At which share of Cl replaced by Br does the volume per atom of KCl (rock salt) come to 32.970 Å³, within 0.200 Å³? Calculations with PBEsol, run in VASP, are used to settle this. No runs can be made between the listed settings, which are 0, 25, 50, 75 and 100 %.

At 0 %, the starting point, the result is 30.474 Å³. With the starting setting at the edge of what is available and its result below the target, the search can only proceed in one direction. It moves to 50 %, where the calculation returns 32.978 Å³. This result lies within the tolerance around the target of 32.970 Å³, so the search stops here after two runs. If the results are interpolated, exactly 32.970 Å³ corresponds to a setting of about 49.8 %.